**Screening of crystals of four elements for mean nearest-neighbour distance**

Which of 9 crystals of four elements has a mean nearest-neighbour distance of 2.0171 Å, to within 0.0200 Å? To answer this, the mean nearest-neighbour distance is calculated for individual candidates in turn, using PBE in the unnamed plane-wave code. Known values of the mean atomic mass for the candidates are as follows.

| candidate | mean atomic mass (u) |
|---|---|
| YScAlN3 (P3m1) | 33.8 |
| LuYTi2O6 (P4/mmm) | 45.6 |
| YSc2Al3N6 (Cm) | 28.7 |
| AlGaInAs3 (Imm2) | 72.7 |
| ZrHf2SnS8 (R3m) | 68.6 |
| TaBiSe2O2 (Cmmm) | 96.6 |
| Zn4Cd2Te3S3 (Cm) | 80.4 |
| Sr2ZrMnO6 (P4/mmm) | 41.7 |
| LiOsGe2O6 (Fm-3m) | 43.8 |

The selection relies on a trend seen in earlier results for crystals of four elements: those with a higher mean atomic mass mostly have a larger mean nearest-neighbour distance.

1. Starting with TaBiSe2O2, the calculation yields a mean nearest-neighbour distance of 2.2877 Å.
2. The result lies above the target, so ZrHf2SnS8 is taken next because of its lower mean atomic mass of 68.6 u. It gives 2.6204 Å.
3. The result for ZrHf2SnS8 moved away from the target, contrary to the rule of thumb. This indicates that the mean atomic mass is not the sole factor. The search continues. To lower the result, the next crystal has a lower mean atomic mass: YSc2Al3N6, at 28.7 u. Its calculation gives 2.0269 Å.

The crystal sought has thus been found after three runs.